### Finding the biaxial strain in the (100) plane that gives CsTlP2S6 (Imm2) the mean nearest-neighbour distance I want

The aim is to locate the biaxial strain in the (100) plane for which the mean nearest-neighbour distance of CsTlP2S6 (Imm2) comes to 2.287 Å within 0.001 Å, using PBEsol in VASP 6.6.1. The calculations can only be done at -2.4, -1.2, 0, +1.2 and +2.4 %, not at values in between.

A first calculation at -1.2 % comes out at 2.291 Å. Because stretching a crystal usually moves its atoms apart, a result that is too high points toward -2.4 %. Running that setting gives 2.286 Å. That meets the target within the tolerance, so we can stop here. Interpolated from the runs, exactly 2.287 Å corresponds to around -2.16 %.